The question was at which biaxial strain in the (001) plane the electron mean free path at 300 K of HfIr3 (Cu3Au type) would come to 9.19 nm, with a tolerance of 0.10 nm. Calculations with PBEsol in the unnamed code were used to answer it. Runs were limited to -1.2, 0, +1.2 and +2.4 %, and the answer was sought among these settings only.

Starting at 0 %, the calculation returned 9.53 nm. The value was above the target. Since a single run gave no direction, we tried +2.4 % next, which gave 8.98 nm. The last two runs, joined by a straight line, pointed to about +1.5 %. The next run was therefore made at +1.2 %, the nearest available setting, and gave 9.48 nm. The search ended without a match. Between +1.2 % and +2.4 %, which are neighbours among the available settings, the result crossed 9.19 nm, yet neither value was close enough. Of the two, +2.4 % was closer with 8.98 nm. Interpolating linearly gave an estimate of about +1.9 %.